# Which crystal to pick among crystals that contain selenium for a target band gap

The goal here is to find, among 11 crystals that contain selenium, one with a band gap of 2.176 eV, within 0.060 eV. Candidates were calculated one after another with HSE06@PBE in GPAW. The geometries used here come from an earlier relaxation with PBE, not with the method that produced the tabulated values.

We already know the mean atomic mass for all candidates, as shown below.

```
candidate	structure	mean atomic mass (u)
Zn3PbTe2Se2	Pm	102.1
NaBiP2Se6	P2_1	76.8
Mg3Zn2Cd3Se3S5	Cm	58.6
ZnCd5SeS5	P3m1	72.2
ZnCdSe2	Pmc2_1	83.9
Cd8Te6SeS	Pmm2	111.0
Ge3TeSeS	P3m1	76.1
Y2SeO2	P-3m1	57.8
KSbSe2	P2/c	79.7
Cd12Te2Se9S	Cm	97.8
RbK3SeS4	R3m	45.6
```

The choice is guided by earlier results for crystals that contain selenium. In these, crystals with a higher mean atomic mass mostly have a smaller band gap.

The first candidate is Cd12Te2Se9S, whose band gap comes out at 1.287 eV. That is too low, so a crystal with a lower mean atomic mass comes next: ZnCd5SeS5, with a mean atomic mass of 72.2 u. It gives 1.545 eV. Too low, so we looked for a lower mean atomic mass. The choice is Y2SeO2, whose mean atomic mass is 57.8 u, and the result is 3.197 eV. Since the value is too high, the next candidate should have a higher mean atomic mass. That is Mg3Zn2Cd3Se3S5, at 58.6 u, and it yields 2.467 eV. After four runs, the search stops without a match. Going by the results so far and the rule that guided the search, the crystal we want should have a mean atomic mass between 58.6 u and 72.2 u, but none of the candidates not yet computed falls in that range. The closest result came from Mg3Zn2Cd3Se3S5, at 2.467 eV.